### Selecting crystals that contain tungsten by density

Which of 9 crystals that contain tungsten has a density of 10.9 g/cm³, within 0.2 g/cm³? Candidates are calculated one after another with PBEsol in VASP.

For every candidate the mean atomic mass is already available:

```
candidate	mean atomic mass (u)
Cd3WN4 (Pmn2_1)	72.14
BaMnWSiO6 (F-43m)	50.02
TaW2Si3Ge3 (I4mm)	94.53
Ca2ReWO6 (Fm-3m)	54.62
TiWN2 (P-6m2)	64.93
NbWO5 (I4mm)	50.96
Zr2HfW3N6 (P-6)	83.04
Cr3WO8 (Cmmm)	38.98
HfWSi (half-Heusler)	130.14
```

Within crystals that contain tungsten, earlier results link a higher mean atomic mass to a higher density in most cases, which guides the choice of candidates.

Cd3WN4 comes first. Its density is 7.9 g/cm³. Since the result falls short of the target, TaW2Si3Ge3 follows, its mean atomic mass being higher at 94.53 u. The result is 10.9 g/cm³. The search ends here, since this crystal meets the target of 10.9 g/cm³.